Calculations with PET-MAD-S 1.6 in UPET 0.3.1 are used to find the biaxial strain in the (001) plane at which the density of Na2PtO3 (Fddd) comes to 7.52 g/cm³, to within 0.01 g/cm³. Calculations are available only at -3, -2, -1 and 0 %.

The first run, at 0 %, gives 7.22 g/cm³.
Stretching a crystal usually lowers its density, as is known. As the value so far is too low, the search continues with −2 %, which produces 7.42 g/cm³.
A straight line through the last two runs reaches the target at about −3.0 %. The nearest available setting lies at −3 %, where the result is 7.52 g/cm³.
The result meets the target of 7.52 g/cm³ within the tolerance, so the search stops after three runs.